Find the thickness of a film with (001) faces at which MgO (rock salt) has a band gap of 3.711 eV, within 0.009 eV. The runs use PBE in FLEUR MaX-R8.1. Structures: relaxed with PBEsol before the calculations reported here. The search is restricted to 6.3, 8.4, 10.5 and 12.6 Å, since no other settings can be run.

We begin at 6.3 Å and obtain 3.555 eV. An end setting was used first and its value is too low. Only one side is left to search, and 8.4 Å comes next, with 3.657 eV. Right direction, but not far enough. Going on to 10.5 Å gives 3.712 eV. This lies within the tolerance, so the search ends after three runs.